We want to find the pressure at which the elastic constant C33 of InCuO2 (R-3m) reaches 369 GPa, within 3 GPa. To answer this, we run PBEsol calculations in Quantum ESPRESSO 7.5. The settings open to us are limited to 0, 1.5, 3 and 6 GPa, so only these can be considered.

Our starting point is 0 GPa. There the result is 341 GPa. Since the first run sat at an extreme setting and gave too low a value, only one direction is left to search. The next run used 1.5 GPa. It gave 356 GPa. If we draw a straight line through the last two results, it meets the target near 2.8 GPa. We therefore run at 3 GPa, the closest available setting, and obtain 370 GPa. The result is within the tolerance of the target value, so no further runs are needed. In total the search took three runs.

To close, the runs are set out below in the sequence in which they were done.

```
pressure (GPa)  C33 (GPa)
0                     341
1.5                   356
3                     370
```